The question is: what biaxial strain in the (001) plane brings the minimum direct gap of BiSCl (Pnma) to 1.946 eV, to within 0.005 eV? The calculations use PBE+D3(BJ) in VASP. The available settings are -1, -0.5, 0, +0.5 and +1 %. Values between them cannot be run.

The first run, at 0 %, gives 1.895 eV.

The result is too low, and one point does not give a direction. A second run at +0.5 % gives 1.872 eV.

The linear estimate from the last two runs is about -1.11 %. At -1 %, the nearest available setting, the result is 1.946 eV.

The value is close enough to the target of 1.946 eV, so no further run is needed.